For Zr3HfO8 (P-4m2), the minimum direct gap should reach 5.097 eV, within 0.020 eV. The task is to find the biaxial strain in the (001) plane at which this happens. Each run is an mBJ calculation in VASP. Before these calculations, all structures were relaxed with PBEsol. Runs are possible only at the following settings: -2, -1, 0, +1 and +2 %.

A first run is made at 0 %. It gives 5.168 eV. The result is above the target. With only one run, the direction is not yet known. A second run at -2 % gives 5.303 eV.

The last two runs define a straight line. This line reaches the target at roughly +1.1 %. The run at the nearest setting, +1 %, gives 5.096 eV. This value is close enough to 5.097 eV. No further runs are needed.

The runs described so far are listed below. The first run is at the top.

```
strain (%),minimum direct gap (eV)
0,5.168
-2,5.303
1,5.096
```